### Locating the share of Ti replaced by Zr that yields the required density of states near the Fermi level in Ti4Al3Ga (Pmmm)

To find the share of Ti replaced by Zr giving Ti4Al3Ga (Pmmm) a density of states near the Fermi level of 0.840 states/eV per atom (tolerance 0.006 states/eV per atom), a series of PBE calculations was carried out in VASP. Calculations are available only at 0, 25, 50, 75 and 100 %.

At 0 %, the first calculation gives 0.861 states/eV per atom. A value above the target from the first run, taken at an end of the range, leaves only one direction open. Next in that direction is 50 %, with a result of 0.800 states/eV per atom. The last two runs, joined by a straight line, reach the target at approximately 17 %. The next run is therefore at 25 %, which gives 0.829 states/eV per atom. Neither 0 % nor 25 % gives a result within the tolerance, although the target, 0.840 states/eV per atom, lies between them. The closer of the pair is 25 %, at 0.829 states/eV per atom. Interpolating linearly between them gives an estimate of about 16 %.